Finding the pressure at which CuBr (zinc blende) reaches a target change in volume per atom

Using VASP 6.6.1 with PBEsol, the search determines the pressure at which the change in volume per atom of CuBr (zinc blende) equals −1.65 %, within a tolerance of 0.10 %. No runs can be made between the listed settings, which are 0.5, 1, 1.5 and 2 GPa.

The search begins at 1.5 GPa, where the calculation gives −2.50 %. Because the result is too low and one run cannot tell which way to go, 2 GPa is tried as a second setting, giving −3.26 %.

A straight line through the last two runs reaches the target at about 0.94 GPa. The nearest available setting is 1 GPa, which gives −1.69 %. This result lies within the tolerance around the target of −1.65 %, so the search stops here after three runs.

For reference, the runs described so far are listed below in the order in which they were performed.

```
pressure (GPa)  change in volume (%)
1.5                            −2.50
2                              −3.26
1                              −1.69
```